**A search over crystals of three elements for a chosen value of mean nearest-neighbour distance**

Among 11 crystals of three elements, we look for one with a mean nearest-neighbour distance of 2.45 Å, within 0.04 Å. The mean nearest-neighbour distance is calculated with PBE in GPAW 26.7.0 for one candidate after another. Before any calculation, we already know the mean atomic mass of each candidate, as listed below.

\begin{tabular}{lrr}
\hline
candidate & structure & mean atomic mass (u) \\
\hline
ZrCu2Ag & Heusler & 81.55 \\
VSi3C4 & P3m1 & 22.91 \\
IrRu3O8 & Cmmm & 51.95 \\
Co10NiCu & P3m1 & 59.30 \\
SiGe2Sn & P-4m2 & 73.01 \\
Cr2AlC & P6\_3/mmc & 35.75 \\
NaAu3S2 & C2/m & 113.00 \\
CdCu2Sn & P-6m2 & 89.55 \\
MgCd3Te4 & P3m1 & 108.99 \\
SrReH9 & P6\_3/mmc & 25.72 \\
TiCr2Sn6 & C222 & 96.01 \\
\hline
\end{tabular}

A useful guide comes from earlier results for crystals of three elements. Those with a higher mean atomic mass mostly have a larger mean nearest-neighbour distance, so we pick candidates with this in mind.

Starting with Cr2AlC, we obtain 2.14 Å. We fall short of the target, so the next candidate is Co10NiCu, with a higher mean atomic mass of 59.30 u. Its result is 2.47 Å. This value is within the tolerance, so this crystal is the one we wanted.